### Which share of Ga replaced by Al yields the wanted formation energy in GaInN2 (Cm)

Which share of Ga replaced by Al gives GaInN2 (Cm) a formation energy of -0.21 eV/atom? A deviation of up to 0.02 eV/atom is accepted. The formation energy is calculated with PET-OMat-S in UPET 0.3.1. Calculations can be done for 0, 33.3, 66.7 and 100 % and for no other setting.

At 33.3 %, the result is -0.35 eV/atom. This is too low. With a single run the direction is unknown, so we test 100 % and get -0.65 eV/atom. A linear estimate from the last two points gives about 2 %. We run the closest available setting, 0 %, and get -0.20 eV/atom. That is within the tolerance, so no further run is needed. Total: three runs.